## Finding a target maximum zone-centre phonon frequency without LO shift among crystals that contain potassium

The question is which of 10 crystals that contain potassium has a maximum zone-centre phonon frequency without LO shift of 341 cm⁻¹, within 20 cm⁻¹. We calculate the maximum zone-centre phonon frequency without LO shift one candidate at a time with optB88-vdW in CP2K 2026.2. The mean atomic mass of each candidate is already known and is listed below.

```
candidate         mean atomic mass (u)
KNbO3 (R3m)                      36.00
K3Sb (P6_3/mmc)                  59.76
KH (rock salt)                   20.05
KScI2N2 (P4/mbm)                 60.98
KCaBi (P4/nmm)                   96.05
K2GaInS4 (I-4)                   48.87
KNbO3 (Amm2)                     36.00
KZnBi (P4/nmm)                  104.49
KInSe2 (P-4m2)                   77.97
CsKHCl (P4mm)                    52.12
```

The choice is guided by earlier results for crystals that contain potassium, where a higher mean atomic mass usually came with a lower maximum zone-centre phonon frequency without LO shift.

The first candidate is KNbO3 (Amm2), and its maximum zone-centre phonon frequency without LO shift comes out at 575 cm⁻¹.

Since the value is too high, we try K2GaInS4, which has a higher mean atomic mass of 48.87 u. Result: 346 cm⁻¹.

So this is the one, and the search ends here.